**A target maximum zone-centre phonon frequency without LO shift among crystals that contain indium**

The question is which of 14 crystals that contain indium has a maximum zone-centre phonon frequency without LO shift of 1001.36 cm⁻¹, within 20.00 cm⁻¹. The maximum zone-centre phonon frequency without LO shift is calculated with SevenNet-l3i5 in SevenNet 0.13.0, one candidate at a time.

The table below lists the bulk modulus of each candidate. These values come from earlier calculations.

| candidate | structure | bulk modulus (GPa) |
|---|---|---|
| In3Ag2AuSn2 | Pm | 41.50 |
| InNi4Si | P-6m2 | 159.18 |
| ScGa2InSe6 | P-3m1 | 23.30 |
| InFeO3 | R3c | 163.96 |
| GaIn5N6 | R3 | 132.18 |
| AlIn3Cu4O8 | C2/m | 131.23 |
| Al2In3Sb3As2 | Imm2 | 46.13 |
| In2Pb2O5 | Ima2 | 66.15 |
| AlGa2InSe6 | Cm | 19.40 |
| In2CO | P3m1 | 94.43 |
| InB2N3 | Cmc2_1 | 234.24 |
| MgIn4CdO8 | F-43m | 134.44 |
| ScInSe3 | R-3c | 46.34 |
| AlGa4InN6 | Cm | 165.75 |

The choice of candidate relies on earlier results for crystals that contain indium. In those results, the maximum zone-centre phonon frequency without LO shift is mostly higher where the bulk modulus is higher.

The first crystal tried is AlGa2InSe6, with a maximum zone-centre phonon frequency without LO shift of 395.78 cm⁻¹.

This is too low. So a crystal with a higher bulk modulus is next: AlGa4InN6, with 165.75 GPa. It gives 657.66 cm⁻¹.

The result is below the target. The next candidate should have a higher bulk modulus. That is InB2N3, at 234.24 GPa, which gives 999.78 cm⁻¹.

This matches the target of 1001.36 cm⁻¹ within the tolerance. The search ends with this crystal.